At which pressure does the density of LaVO4 (I4_1/amd) come to 4.85 g/cm³, within 0.01 g/cm³? We settle this by calculations with LDA in CP2K. Calculations are available only at the following settings: 0, 1.5, 3 and 4.5 GPa.

Starting at 0 GPa, the result is 4.80 g/cm³.

The value so far is too low. Since pressure raises the density, the next setting to try is 1.5 GPa, which gives 4.85 g/cm³.

This is close enough to 4.85 g/cm³ to end the search, which took two runs in total.